At which share of Se replaced by S does the Poisson's ratio of Zn4TeSe3 (Amm2) reach 0.306, within 0.001? Calculations with Stillinger-Weber in LAMMPS 22 Jul 2025 answer this. Calculations are available only at the following settings: 0, 33.3, 66.7 and 100 %.

The first run, at 66.7 %, gives 0.319. The result is too high, but one run says nothing about the direction. A second run at 33.3 % gives 0.314.

The change was in the right direction but not large enough. So we move further, to 0 %, which gives 0.306. That is close enough to 0.306, and the search stops after three runs.